This search looks for the share of O replaced by F at which the lattice parameter c of SrCu2O3 (Cmmm) equals 3.471 Å, to within 0.002 Å. All runs are done with r2SCAN in the unnamed code. Only 0, 5.56, 8.33 and 16.67 % are possible as settings for the runs.

The first run, at 0 %, gives 3.513 Å. The result of the first run, taken at an end of the available settings, is too high. This leaves the settings on one side only. With 8.33 %, the calculation gives 3.492 Å. A straight line through the last two points crosses the target at about 16.7 %. Of the available settings, 16.67 % is nearest. It gives 3.470 Å. That meets the target within the tolerance, so the search finishes with three runs.

The table below lists every run described above, in the order in which it was made.

```
share replaced (%),c (Å)
0,3.513
8.33,3.492
16.67,3.470
```